Using r2SCAN in GPAW, I searched for the biaxial strain in the (0001) plane at which BaTiO3 (R3m) has a minimum direct gap of 3.30 eV, with a tolerance of 0.01 eV. For this part of the report, the only settings that could be modelled were 0, +0.5, +1 and +1.5 %.

The first run, at 0 %, gives 3.25 eV.

The first run used the setting at one end of the available range, and the value it gave was too low. This meant that only the settings on one side of it were left to try, so the next run used +0.5 %, which gave 3.30 eV.

This is within the tolerance, so the search ended here.